The aim here is to find the biaxial strain in the (001) plane at which the minimum direct gap of Cd4HgS5 (Imm2) reaches 1.72 eV, within 0.01 eV. The calculations use HSE06+D3(BJ) in the unnamed code. The crystal structures had been relaxed with PBEsol before these calculations. The settings available for the runs were 0, +1, +2 and +3 %, and no others.

The search begins at +2 %, with a result of 1.66 eV.

The value is below the target. With only one run we cannot tell which direction helps, so we try 0 % as well, which gives 1.76 eV.

The straight line through the last two points meets the target at roughly +0.8 %. At +1 %, the closest available setting, the result is 1.72 eV.

Since the result now agrees with the target within the tolerance, no further runs are needed.

All of the runs described above are gathered in the table that follows, in the order they were made.

| strain (%) | minimum direct gap (eV) |
|---|---|
| 2 | 1.66 |
| 0 | 1.76 |
| 1 | 1.72 |